Using GPAW with PBE, we calculate the maximum zone-centre phonon frequency without LO shift of 11 crystals that contain oxygen one by one until one comes to 788.5 cm⁻¹, within 30.0 cm⁻¹.

Earlier calculations already provide the mean nearest-neighbour distance for every candidate, listed here.

| candidate | structure | mean nearest-neighbour distance (Å) |
|---|---|---|
| MgTiO3 | R3c | 1.9020 |
| InCuO2 | R-3m | 1.9489 |
| CsClO4 | F-43m | 1.7987 |
| Ca3SiO | Pm-3m | 2.5585 |
| NiO | rock salt | 2.1073 |
| LaLuO3 | P2_1/m | 2.2598 |
| GeSnO4 | Cmmm | 1.9517 |
| MoGePbO6 | P312 | 1.9989 |
| ZnSnO3 | R-3 | 2.0551 |
| MgGeO3 | C2/m | 1.8761 |
| RbClO4 | F-43m | 1.7768 |

In earlier results for crystals that contain oxygen, the mean nearest-neighbour distance and the maximum zone-centre phonon frequency without LO shift mostly moved in opposite directions, with a larger mean nearest-neighbour distance matching a lower maximum zone-centre phonon frequency without LO shift. This informs which candidate comes next.

1. Starting with LaLuO3, we obtain 534.3 cm⁻¹.
2. The result falls short of the target. We move to a smaller mean nearest-neighbour distance and take ZnSnO3 (2.0551 Å), which yields 589.5 cm⁻¹.
3. The value is short of the target, so we pick MgGeO3, whose mean nearest-neighbour distance is smaller at 1.8761 Å. The calculation gives 786.9 cm⁻¹.

With this, the crystal that was looked for is found.